We determine the biaxial strain in the (001) plane for which the band gap of Li3PO4 (Pnma) equals 6.824 eV within 0.010 eV, and we do so by running r2SCAN calculations in VASP. Before these calculations, we relax the crystal structures with PBEsol. We can only run the calculations at -3, -2, -1 and 0 %.

The first run, at 0 %, gives 6.611 eV. I start at one end of the range, and the result falls short. This leaves settings on one side only. With -2 %, the value becomes 6.759 eV.

Drawing a straight line through the last two results, we place the target at about -2.9 %. At -3 %, the nearest setting we can use, the result is 6.821 eV. The result falls within the tolerance, so no further run is needed.